Calculations with LDA in Quantum ESPRESSO 7.5 are run on 9 crystals of space group R3m that contain phosphorus in turn. The aim is a formation energy of -0.38 eV/atom. The tolerance is 0.01 eV/atom. For all candidates, the mean atomic mass is known in advance. It is listed in the following table.

```
candidate   mean atomic mass (u)
In5SbAs2P2                  90.8
GaInAsP                     72.6
In4AsP3                     78.4
In2Ni3PBr                   73.8
Al4SbAs2P                   51.3
Al2In3AsP4                  59.7
Al2AsP                      40.0
GaBP2                       35.6
Ga5AsP4                     54.7
```

In earlier results for crystals of space group R3m that contain phosphorus, the mean atomic mass and the formation energy mostly rise together. Candidates with a higher mean atomic mass are therefore expected to have a higher formation energy. This guides the choice.

The first candidate is In2Ni3PBr. Its formation energy comes out as -0.32 eV/atom. The result lies above the target. The search moves to a lower mean atomic mass. The next candidate is Al2In3AsP4, with 59.7 u. It yields -0.33 eV/atom. The value is too high. Al4SbAs2P is calculated next, because its mean atomic mass of 51.3 u is lower. The result is -0.38 eV/atom. Its result matches the target of -0.38 eV/atom within the tolerance. This crystal is the one sought.